### Tuning the minimum direct gap of BaZr2PbO6 (Pmm2) by strain along [100] under uniaxial stress

This section locates, by LDA calculations in SIESTA, the strain along [100] under uniaxial stress for which the minimum direct gap of BaZr2PbO6 (Pmm2) equals 3.552 eV within 0.020 eV. Prior to these calculations, the structures were relaxed with PBE. Calculations are available only at -3.6, -2.4, -1.2 and 0 %.

A first run at 0 % returns 3.364 eV.

At the extreme setting the first result was too low, which leaves settings on one side only. The next run, at -2.4 %, gave 3.521 eV.

The last step went the right way, yet not far enough. A further run at -3.6 % gives 3.601 eV.

Although 3.552 eV falls between the results for the adjacent settings -3.6 % and -2.4 %, neither lies within the tolerance. The closest result is 3.521 eV, from -2.4 %. A linear estimate between the two places the target at about -2.9 %.